Using PBEsol in GPAW, we search for the pressure that gives MnGeO3 (R3c) a lattice parameter a of 5.1117 Å, within 0.0030 Å. At settings other than 0, 2.5, 5, 7.5 and 10 GPa, no runs could be done.

Starting at 0 GPa gives a value of 5.1540 Å. Up to this point the value was too high. It is known that pressure usually shortens the lattice parameters, so the search moved to 2.5 GPa and obtained 5.1384 Å. A linear estimate based on the last two runs points to about 6.8 GPa. We therefore run at 7.5 GPa, the closest available setting, and obtain 5.1103 Å. This meets the target within the tolerance, which ended the search.